The target is a band gap of 1.93 eV, with a tolerance of 0.10 eV. We compute candidates from 10 crystals that contain zinc one after the other, using LAK in VASP 6.6.1. The structures come from a prior relaxation with PBE.

We start from the mean atomic mass, which is known for all candidates:

```
candidate     structure  mean atomic mass (u)
Mn2ZnPt            P4mm                 92.58
Zn3Cd5SeS7          R3m                 66.35
MgZn3O4              Pm                 35.56
Mg3ZnO4           P-43m                 25.29
ZnSn5O6              Cm                 62.91
ZnCd3Hg2Se5S       P3m1                102.56
Zn3P2          P4_2/nmc                 51.62
LiNbZnO4         P4_322                 32.75
Zn4CoO5            Immm                 40.04
Zn3AlPt3Pb         Amm2                126.95
```

Among crystals that contain zinc, a higher mean atomic mass has mostly gone together with a smaller band gap in earlier results, and the search makes use of this.

We start with Zn3P2. The calculation gives 0.98 eV.

Too low. Next comes LiNbZnO4, with a lower mean atomic mass of 32.75 u. We obtain 4.53 eV.

From a linear estimate through the last two points, the target lies at a mean atomic mass of about 46.57 u. Zn4CoO5, at 40.04 u, comes closest and returns 0.00 eV.

A linear estimate from the last two results places the target near a mean atomic mass of 36.93 u. We take MgZn3O4, the closest remaining candidate at 35.56 u, and obtain 1.92 eV.

The result lies within the tolerance. We take this crystal as the answer and end the search.